### Search for a target effective hole mass among crystals of three elements

This section searches 12 crystals of three elements for one whose effective hole mass is 2.2 mₑ, within 0.1 mₑ. Each candidate is calculated separately with PBE in CP2K. Before these calculations, the structures had been relaxed with PBEsol. Earlier calculations give the following values of minimum direct gap for the candidates.

```
candidate     structure  minimum direct gap (eV)
Si3GeO8              C2                     4.85
ZnSiN2              R3m                     0.84
Cd6Te5Se           P3m1                     0.48
Sc2SnO5            Pnma                     3.21
MgZnSe2            P3m1                     1.63
Al5Ga2As7            C2                     1.53
MgZn5Se6             R3                     1.48
LaLu3O6            P3m1                     4.16
LiTaO3             R-3c                     3.50
SrTiO3         P6_3/mmc                     1.81
TiNiSi     half-Heusler                     1.31
SrWSe4           I4_1/a                     0.68
```

For crystals of three elements, a larger minimum direct gap has in earlier results usually been accompanied by a larger effective hole mass. The next candidate was selected accordingly.

1. Starting with TiNiSi, the calculated value is 1.1 mₑ.
2. To raise the result, a candidate with a larger minimum direct gap is selected: LiTaO3 (3.50 eV), giving 1.8 mₑ.
3. A straight line through the last two results puts the target at a minimum direct gap of about 4.75 eV. Of the remaining candidates, Si3GeO8 comes nearest, with 4.85 eV, and gives 2.2 mₑ.

This crystal is therefore the one sought.